## A target minimum direct gap among crystals that contain indium

The aim is to find, among 11 crystals that contain indium, one with a minimum direct gap of 1.8 eV, within 0.1 eV. Candidates are calculated one by one with GLLB-SC in GPAW. Structures had been relaxed with PBEsol before these calculations.

Candidates with their known mean atomic mass:

```
candidate   structure  mean atomic mass (u)
Ga2In2As3P       Fmm2                 78.10
LiInPI            R3m                 69.91
Y2Ga3InN6        P31m                 48.82
Al3InN4          C2/m                 31.47
GaInO3            R3c                 46.51
Ca3In2As4        Pnnm                 72.17
NbInC2         P6_3mc                 57.94
Ga3InP4            Cm                 55.99
Al7InN8          Cmmm                 25.98
GaInO3       P6_3/mmc                 46.51
AlInCu2Se4        I-4                 73.10
```

Earlier results for crystals that contain indium suggest that a higher mean atomic mass usually comes with a smaller minimum direct gap. The search uses this.

Starting with Ga3InP4 gives 2.1 eV. Above the target. NbInC2 has a higher mean atomic mass, 57.94 u, and gives 1.8 eV. That matches 1.8 eV within the tolerance. The search stops after two runs.